At what biaxial strain in the (0001) plane does the in-plane stress of W2Te2SeS (P3m1) reach 3.421 GPa, to within 0.500 GPa? We answer this with SevenNet-0+D3(BJ) calculations in SevenNet. Since calculations could be done at -3, -1.5, +1.5 and +3 % only, the question must be answered among these values.

We begin at -1.5 % and obtain -2.323 GPa. Because more stretching needs more tensile stress and the current value is too low, the search moves to +1.5 %. The result there is 2.314 GPa. The last step went the right way but not far enough, so we move on to +3 %. It gives 4.584 GPa. So the search ends without a match. Between +1.5 % and +3 % the result passes through 3.421 GPa, but neither setting lands within the tolerance. The nearer is +1.5 % (2.314 GPa). Interpolating linearly, the target would be met at about +2.2 %.